Problem: which of 9 crystals of space group R3 that contain oxygen has a density of 4.51 g/cm³, to within 0.20 g/cm³? We calculate the density with MACE-MPA-0 in MACE, one candidate at a time.

As a guide we use the mean atomic mass, known for all candidates and listed below.

```
candidate	mean atomic mass (u)
HfNiBi2O6	75.11
KLi3Nb4O12	31.18
ScTi2BiO6	44.57
Zr2FeCuO6	39.78
ZnGeBi2O6	65.20
Li2VBiO6	36.98
Ti2AgSbO6	42.14
NaTiSnBiO6	49.45
HfZnCdSnO6	57.10
```

Previous results for crystals of space group R3 that contain oxygen indicate that the density is mostly higher when the mean atomic mass is higher. That helps us choose among the candidates. We start with NaTiSnBiO6 and obtain 6.47 g/cm³. The value exceeds the target, so KLi3Nb4O12, with a lower mean atomic mass of 31.18 u, comes next and gives 4.30 g/cm³. A linear estimate from the last two points suggests a mean atomic mass near 32.95 u. The closest remaining candidate is Li2VBiO6, at 36.98 u, which gives 5.42 g/cm³. At this point the search has to stop. We were aiming for 4.51 g/cm³, and the rule we followed, together with what the calculations gave, narrows the mean atomic mass to between 31.18 u and 36.98 u. No untried candidate sits in that interval. Of all three runs, the one for KLi3Nb4O12 came nearest, at 4.30 g/cm³.